Aim of this series: pick out, from 10 crystals that contain oxygen, a crystal with a bulk modulus of 49 GPa within 6 GPa, calculating one candidate at a time with MACE-MPA-0+D3(BJ) in MACE. Known from previous calculations, the formation energy of the candidates was as follows.

```
candidate,structure,formation energy (eV/atom)
Mg3SeO6,R-3,-2.19
Y2BiSb3Br2O8,I4mm,-2.26
Ba3HfTi2O9,P-3m1,-3.41
LaAl2BiO6,P-3m1,-2.73
TeSeO6,P2_1/c,-0.69
NaLiTa2O6,Fm-3m,-2.79
Al2Ge4O11,P-1,-2.21
Sr4Sb2O,I4/mmm,-1.68
AlIn3O4,Amm2,-1.73
HfSi2SnO8,Immm,-2.74
```

Previous results for crystals that contain oxygen had shown that the bulk modulus was mostly lower where the formation energy was higher. This was used to pick candidates.

1. First candidate: Mg3SeO6. Its bulk modulus came out as 141 GPa.
2. The last result was above the target. Next was Sr4Sb2O, chosen for its higher formation energy of -1.68 eV/atom, and it gave 44 GPa.

That matched the target of 49 GPa within the tolerance, and the search among crystals stopped here.